How the strain along [001] under uniaxial stress must be set to reach the wanted volume per atom in Ru3Mo (Imm2)

Task: determine the strain along [001] under uniaxial stress for which the volume per atom of Ru3Mo (Imm2) equals 13.95 Å³ to within 0.01 Å³, using PBEsol calculations in SIESTA 5.4.2. The runs are restricted to -0.75, 0, +0.75 and +1.5 %, and no other settings are available.

A first calculation at 0 % yields 13.85 Å³.

The current result is too low. Given that stretching a crystal usually gives it more volume, +1.5 % is the sensible next choice, and it yields 13.95 Å³.

This falls within the tolerance, which ends the search.